This experiment determines, with PBE in VASP 6.6.1, the strain along [010] under uniaxial stress at which ZnGeN2 (Pna2_1) has a mean nearest-neighbour distance within 0.0009 Å of 1.9266 Å. Calculations can be carried out at the following settings only: -1.5, 0, +1.5 and +3 %.

The first run is made at 0 % and gives 1.9194 Å. At this stage the result is too low, and stretching a crystal usually moves its atoms apart. Setting +3 % is therefore run next. It gives 1.9305 Å. A straight line through the last two runs reaches the target at about +1.9 %. The nearest available setting is +1.5 %, which gives 1.9260 Å. This is within the tolerance, and the search ends.